## Screening of crystals that contain cadmium for a target elastic constant C33

Target: an elastic constant C33 of 251.3 GPa, within 7.0 GPa. Candidates: 10 crystals that contain cadmium. Method: MACE-MPA-0 in MACE, one candidate per run. Values of mean nearest-neighbour distance for each candidate, from earlier calculations, are listed below.

```
candidate     structure  mean nearest-neighbour distance (Å)
TiCdNiCu           P4mm                               2.6080
Zn3Cd2Se2S3         R3m                               2.4504
In4CdAs4Se          R3m                               2.6677
CdGeO3             R-3c                               1.9959
Mg2Cd2SeS3         P3m1                               2.5305
Zn2CdSnO4          P3m1                               2.0992
MgZn4CdO6            R3                               2.0109
AlCdCoRu           P4mm                               2.5792
AlGaIn2Cd2O8        R3m                               2.0432
Cd6TeSe3S2         P3m1                               2.6556
```

For crystals that contain cadmium, earlier results indicate that a larger mean nearest-neighbour distance mostly goes with a lower elastic constant C33. The next candidate is chosen on this basis.

The first candidate is Cd6TeSe3S2. Its elastic constant C33 comes out as 69.3 GPa. Since the value is below the target, CdGeO3 is chosen next for its smaller mean nearest-neighbour distance of 1.9959 Å. It yields 288.6 GPa. The linear estimate is a mean nearest-neighbour distance of about 2.1081 Å. Among the candidates not yet calculated, Zn2CdSnO4 is closest with 2.0992 Å. It gives 167.7 GPa. A linear estimate from the last two results gives a mean nearest-neighbour distance of roughly 2.0278 Å. The closest remaining candidate is AlGaIn2Cd2O8 (2.0432 Å), with a result of 252.4 GPa. This crystal is the one sought, and the search ends.